Using PBE+D3(BJ) in the unnamed code, we calculate the change in volume per atom of 10 point defects in crystals that contain hafnium one by one until one reaches -0.90 %, within 0.09 %. Previous calculations provide the distance to the site's neighbours of each candidate. They are listed in the table below.

| candidate | crystal structure | defect | mean distance to neighbours (Å) |
|---|---|---|---|
| HfNbS4 | P-3m1 | Ta-doped, cell of 24 atoms | 2.48 |
| HfSn2SeS5 | P3m1 | Cl-doped, cell of 36 atoms | 2.75 |
| ZrHfSe2S2 | P3m1 | As-doped, +2.4% biaxial strain in the (0001) plane, cell of 24 atoms | 2.66 |
| Hf2SnSe6 | P-3m1 | P-doped, cell of 36 atoms | 2.55 |
| HfTiTe4 | P-3m1 | Bi-doped, cell of 24 atoms | 3.02 |
| HfSnS4 | P-3m1 | 25% Al | 2.45 |
| HfTiCl8 | P2 | Nb-doped, cell of 40 atoms | 2.44 |
| ZrHf2Se6 | C2/m | Te-doped, cell of 54 atoms | 2.87 |
| Zr2Hf3Se10 | P-3m1 | Te-doped, cell of 45 atoms | 2.87 |
| ZrHf3Se3S5 | Cm | Sc-doped, cell of 24 atoms | 2.60 |

Within point defects in crystals that contain hafnium, the change in volume per atom has mostly been larger where the distance to the site's neighbours is larger, according to earlier results. This rule, limited to point defects in crystals that contain hafnium, steers the choice of candidates.

The search starts with Cl-doped HfSn2SeS5, which gives 0.03 %. Because this is too high, we try As-doped ZrHfSe2S2, which has a smaller distance to the site's neighbours (2.66 Å), and obtain -0.95 %. This crystal meets the target of -0.90 %, and the search stops after two runs.